My question here is simple: what biaxial strain in the (0001) plane brings the band gap of NaYAsBr (R3m) to 2.965 eV, give or take 0.010 eV? To find out, I ran G0W0@PBEsol calculations in VASP. The atomic positions and cells had been relaxed with LDA before I ran these calculations. The settings available to me were limited to -2, -1, 0, +1 and +2 %.

At +2 %, the result is 3.011 eV. At the edge of the available range, the first setting gives a value above the target. The search is thus restricted to one side. Setting 0 % is tried next and yields 2.850 eV. Fitting a straight line to the last two runs points to about +1.4 %. The nearest setting, +1 %, gives 2.937 eV. So the target of 2.965 eV cannot be hit with the settings on offer. It lies between the results for the neighbours +1 % and +2 %, neither within the tolerance. The best of the two is +1 %, with 2.937 eV. If the value changed in a straight line between them, it would reach the target at about +1.4 %.